The aim here is to find the biaxial strain in the (001) plane at which AlCuSe2 (I-42d) has a minimum direct gap of 0.837 eV, within 0.010 eV. The calculations use PBE+D3 in GPAW 26.7.0. The structures used here come from an earlier relaxation with PBEsol. Keep in mind that results exist only at -1.5, 0, +1.5 and +3 %.

The search begins at +1.5 %, with a result of 0.906 eV.

Too high so far. To see which way the value moves, we add a run at +3 %, which gives 0.842 eV.

That result is within the tolerance, which ends the search.